## Locating a crystal with a given band gap among crystals of space group Pbcn

Among 12 crystals of space group Pbcn, which one has a band gap of 1.0 eV, to within 0.2 eV? Each candidate is calculated in turn with HSE06@PBE, using GPAW. The crystal structures had been relaxed with PBEsol before these calculations were carried out.

Each candidate is listed below together with its mean atomic mass, which is known in advance.

| candidate | mean atomic mass (u) |
|---|---|
| Al2O3 | 20.4 |
| MgNb2O6 | 34.0 |
| TaAlO4 | 45.3 |
| SnO2 | 50.2 |
| Y2O3 | 45.2 |
| ZrS2 | 51.8 |
| ZrO2 | 41.1 |
| La2O3 | 65.2 |
| Ga2O3 | 37.5 |
| ZrSe2 | 83.1 |
| Y2S3 | 54.8 |
| ZnF2 | 34.5 |

Among crystals of space group Pbcn, a higher mean atomic mass has mostly gone with a smaller band gap in earlier results. This helps us decide which candidate to try. The first candidate is Al2O3, whose band gap comes out at 7.4 eV. Too high. A higher mean atomic mass should help, so La2O3 is next, with a mean atomic mass of 65.2 u. It gives 5.7 eV. Since the value is too high, we try ZrSe2, whose mean atomic mass is higher at 83.1 u. The result is 0.9 eV. As this falls within the tolerance, the search ends with this crystal, after three runs in total.